There are 10 crystals that contain germanium to choose from. The aim is a band gap of 0.84 eV, within 0.10 eV. Candidates are calculated one after the other with SCAN in VASP 6.6.1. The structures used here were not relaxed with the same method. Their relaxation had been done with PBE.

We know the mean atomic mass of each candidate in advance. The table shows these values.

| candidate | structure | mean atomic mass (u) |
|---|---|---|
| Si4Ge | C2/m | 37 |
| ZrHfGe2O8 | C222 | 45 |
| CoNiSiGe | P2_1/m | 55 |
| PdPtGe2 | Pmc2_1 | 112 |
| NiPdGe2 | Pmn2_1 | 78 |
| Si3GeO8 | P3m1 | 24 |
| Si6GeSn | R3m | 45 |
| SiGeSn2O8 | Cmm2 | 39 |
| Si9Ge | R3m | 33 |
| Si2GeSn | P3m1 | 62 |

Within crystals that contain germanium, crystals with a higher mean atomic mass mostly show a smaller band gap. This comes from earlier results. It guides which candidate we try.

1. We start with NiPdGe2. The calculation gives 0.00 eV.
2. This is below the target. A lower mean atomic mass should help. Si2GeSn has a mean atomic mass of 62 u, and its result is 0.00 eV.
3. The value is too low. We therefore choose a crystal with a lower mean atomic mass. That crystal is Si6GeSn, with 45 u. It gives 0.45 eV.
4. By a straight line through the last two results, the target lies near a mean atomic mass of 30 u. We take Si9Ge, whose mean atomic mass of 33 u is closest among those left. It gives 0.80 eV.

This crystal meets the target within the tolerance. No further candidates are needed.